At which strain along [0001] under uniaxial stress does the density of Zr2InC (P6_3/mmc) come to 7.093 g/cm³, to within 0.006 g/cm³? Calculations with r2SCAN in VASP are used to answer this. Calculations are available only at the following settings: -3, -2, -1 and 0 %.

The search begins at 0 %, where the result is 6.971 g/cm³. So far the result is too low. It is known that stretching a crystal usually lowers its density. The search therefore moves to -2 %, which yields 7.055 g/cm³.

A linear estimate based on the last two results places the target near -2.9 %. The closest setting that can be used is -3 %, and it yields 7.096 g/cm³. This lies within the tolerance around the target of 7.093 g/cm³, and the search ends after three runs.